**Search over thickness of a film with (100) faces for a target band gap in Li3AgBrCl3 (I4mm)**

Goal: a band gap of 3.196 eV (within 0.030 eV) for Li3AgBrCl3 (I4mm), reached by changing the thickness of a film with (100) faces. Calculations were done with PBE in GPAW with local orbitals. Calculations could be set up at 5.2, 7.8, 10.3 and 12.9 Å and at no other settings.

A first run was made at 12.9 Å and gave 2.521 eV. After the first run at the end of the range gave too low a value, the only settings left were on one side of it. We ran 7.8 Å next. The result was 2.708 eV.

The step had been in the right direction but too small. A run further on, at 5.2 Å, gave 3.175 eV. With that, the target was met and the search was closed.